### Candidate search by maximum gap near the Fermi level across silicon-doped crystals

To find which of 11 silicon-doped crystals reaches a maximum gap near the Fermi level of 2.08 eV (within 0.05 eV), candidates were run one by one with PBEsol in the unnamed code.

For each candidate, the distance to the site's neighbours is already known from earlier calculations:

```
candidate    crystal structure                                                                 defect  mean distance to neighbours (Å)
MgSe                  wurtzite                                             Si-doped, cell of 72 atoms                           2.6642
Al2GaInN4                P-42m                                             Si-doped, cell of 32 atoms                           2.3218
Al3InSb2As2                 C2                                             Si-doped, cell of 32 atoms                           2.4849
ScTaO4                    P2/c                                             Si-doped, cell of 24 atoms                           2.2640
GaS                          –                                      Si-doped, sheet, cell of 36 atoms                           2.2480
CaC2                      C2/m                                             Si-doped, cell of 72 atoms                           1.6933
Ca2NCl                    R-3m                                             Si-doped, cell of 28 atoms                           2.7366
Al3Ga2Sb5                   C2                                             Si-doped, cell of 30 atoms                           2.6286
Mg2InAgTe4               I-42m                                             Si-doped, cell of 32 atoms                           2.6642
GaAlP2                   I-42d                                             Si-doped, cell of 32 atoms                           2.2789
GaP                   wurtzite  Si-doped, −0.75% biaxial strain in the (0001) plane, cell of 36 atoms                           2.2741
```

As earlier results for silicon-doped crystals show, a larger distance to the site's neighbours usually means a smaller maximum gap near the Fermi level. Candidates are chosen with this in mind.

Run 1: Si-doped GaS, with 2.28 eV. That is too high, so a crystal with a larger distance to the site's neighbours is next: Si-doped Al3InSb2As2, with a distance to the site's neighbours of 2.4849 Å. It gives 1.05 eV. A straight line through the last two results puts the target at a distance to the site's neighbours of about 2.2865 Å. Of the remaining candidates, Si-doped GaAlP2 comes nearest (2.2789 Å), and it gives 1.19 eV. Too low. Moving to a smaller distance to the site's neighbours, the next candidate is Si-doped ScTaO4 (2.2640 Å), which gives 1.62 eV. After four runs, the search ends without a candidate. The guiding rule and the data collected place the required distance to the site's neighbours between 2.2480 Å and 2.2640 Å, and no remaining untried candidate lies there. Closest result: Si-doped GaS, with 2.28 eV.